### Share of Hf replaced by Zr required for a target volume per atom in HfO2 (P4_2/nmc)

The aim is to find the share of Hf replaced by Zr at which the volume per atom of HfO2 (P4_2/nmc) reaches 11.51 Å³, within 0.01 Å³. This is determined from PBE calculations in the unnamed plane-wave code. Only the following settings can be computed: 0, 25, 50 and 75 %.

The initial run is at 25 %. It gives 11.44 Å³.

This is below the target, and one run does not show which direction raises it, so a second run is made at 0 %. It gives 11.40 Å³.

The last two runs define a straight line that meets the target at about 69 %. Running at the nearest available setting, 75 %, gives 11.51 Å³.

The result lies close enough to the target of 11.51 Å³, so no further run is needed.